Tuning the volume per atom of Ba2ZrTiO6 (P4mm) through the biaxial strain in the (110) plane

We searched for the biaxial strain in the (110) plane that gave Ba2ZrTiO6 (P4mm) a volume per atom of 13.32 Å³, within 0.04 Å³. The calculations used PET-OMAD-S in UPET. Runs were possible only at -1.5, 0, +1.5 and +3 %.

A first run at 0 % came out at 13.63 Å³.

The current value was too high. The next step followed from the fact that stretching a crystal usually gives it more volume. We chose −1.5 %. It gave 13.35 Å³. That met the tolerance. The search was over after two runs.